# Search for a target minimum direct gap among crystals that contain lead

Among 10 crystals that contain lead, we seek one with a minimum direct gap of 2.2 eV within 0.1 eV. The minimum direct gap is calculated for one candidate at a time with LDA in PySCF 2.15.1. The crystal structures were relaxed beforehand with PBE.

Known values of mean atomic mass for the candidates are given below.

| candidate | mean atomic mass (u) |
|---|---|
| PbAs2S4 (Pnma) | 69.33 |
| Pb4SeS3 (R-3m) | 125.49 |
| HfPbO3 (cubic perovskite) | 86.74 |
| Pb3Te2Se (P-3m1) | 159.30 |
| PbZrO3 (Amm2) | 69.28 |
| NbAlPb2O6 (P4/mmm) | 63.03 |
| PbTiO3 (P4mm) | 60.61 |
| Li8PbO6 (R-3) | 23.91 |
| CsPbBr3 (I4/mcm) | 115.96 |
| TiAl2PbO6 (R32) | 40.50 |

The choice of the next candidate is informed by earlier results for crystals that contain lead, in which the minimum direct gap tends to be smaller where the mean atomic mass is higher. The initial candidate, Pb3Te2Se, returns a minimum direct gap of 0.6 eV. This result is too low, so a crystal with a lower mean atomic mass is chosen next: HfPbO3, with a mean atomic mass of 86.74 u. It gives 2.2 eV. Its result meets the target of 2.2 eV, so this is the crystal that was looked for.